Uniaxial stress of ZnSnAsP (Pmm2) as a function of strain along [010] under uniaxial stress

The aim here is to find the strain along [010] under uniaxial stress at which ZnSnAsP (Pmm2) has a uniaxial stress of -0.565 GPa, give or take 0.090 GPa. Each run uses rev-vdW-DF2 in CP2K 2026.2. For this, the options are -1, -0.5, +0.5 and +1 %, with nothing outside that list.

At -1 %, the first result is -1.004 GPa. So far the result is too low, and more stretching needs more tensile stress. That points to +0.5 %, and the run there gives 0.455 GPa. A straight line through the last two runs reaches the target at about -0.55 %. The nearest available setting is -0.5 %, which gives -0.505 GPa. Close enough to -0.565 GPa, so no further runs are needed.

The table that follows gathers the runs described above, listed in the order they were made.

| strain (%) | uniaxial stress (GPa) |
|---|---|
| -1 | -1.004 |
| 0.5 | 0.455 |
| -0.5 | -0.505 |